The search is for a crystal among 10 crystals of space group I4/mmm whose density is 3.9 g/cm³ within 0.3 g/cm³. Calculations with r2SCAN+D3(BJ) in VASP are done for one candidate at a time.

The known values of mean atomic mass for all candidates are given in the following table.

```
candidate,mean atomic mass (u)
SrIn4,109.4
HgCl,118.0
HgF,109.8
WGe2,109.7
Hf3Te2,158.1
SrAl4,39.1
Ca4As2O,46.6
LaCd4,117.7
SrGa4,73.3
BaS2,67.2
```

Among crystals of space group I4/mmm, mean atomic mass and density mostly rise together according to earlier results. This trend was used to pick the next candidate.

A first calculation for SrGa4 yields 5.9 g/cm³. Too high a value is obtained, so the search moves to a lower mean atomic mass. Ca4As2O, at 46.6 u, gives 3.5 g/cm³. Too low a value is obtained, so the search moves to a higher mean atomic mass. BaS2, at 67.2 u, gives 4.0 g/cm³. The result lies within tolerance, so this is the crystal being searched for.